The search varies the thickness of a film with (110) faces until the minimum direct gap of Si2N2O (Cmc2_1) matches 4.968 eV within 0.020 eV, using HSE06@PBE in GPAW. The geometries rest on a prior relaxation with PBE, a different method from the one used for the values. Runs are possible at 4.7, 9.4, 14.2 and 18.9 Å only.

At 18.9 Å, the first calculation gives 5.391 eV. The first result, from a setting at the end of the range, lies above the target. The remaining settings all lie on one side, and the search picks 9.4 Å from them. This run returns 5.283 eV. The step went the right way and stopped short, so the run at 4.7 Å, further along, follows and gives 4.960 eV. This meets the target of 4.968 eV within the tolerance, so no further run follows.